Finding the strain along [110] under uniaxial stress that gives RuSi (CsCl type) the wanted uniaxial stress

This section looks for the strain along [110] under uniaxial stress that brings the uniaxial stress of RuSi (CsCl type) to 3.5 GPa within 0.4 GPa. Each run is a PBEsol calculation in VASP. You can pick from -1.5, -0.75, +0.75 and +1.5 %, and no other settings are possible for the runs.

Starting at +0.75 %, we obtain 1.6 GPa. We know that more stretching needs more tensile stress. With the current value too low, that points towards +1.5 %, and the run there gives 3.4 GPa. That falls within the tolerance, so the search is finished.